The question is this. At which biaxial strain in the (110) plane does the in-plane stress of W3MoO12 (I4mm) reach 4.161 GPa, within 0.400 GPa? Calculations with HSE06 in VASP 6.6.1 will answer it. The choice of setting is limited. A run can be made at -2, -1, +1 and +2 % only.

At −1 %, the starting point, the value is −2.339 GPa.

So far the result is too low. It is known that more stretching needs more tensile stress. The search therefore moves to +2 %. The value there is 4.008 GPa. The target of 4.161 GPa is thus met. The search required two runs.